Which share of In replaced by Ga brings the mean nearest-neighbour distance of InSb (rock salt) to 3.0147 Å, within 0.0090 Å? Calculations with PBEsol in VASP can answer this. Runs are possible at 0, 25, 50, 75 and 100 % and at no other settings.

At 100 %, the calculation gives 2.8476 Å. Since the starting point was an extreme setting and the result was too low, the search can only move in one direction. The next candidate is 50 %, and it yields 2.9396 Å. A straight line through the last two runs reaches the target at about 9 %. The nearest available setting is 0 %, which gave 3.0183 Å. This meets the target within the tolerance. The search is complete after three runs.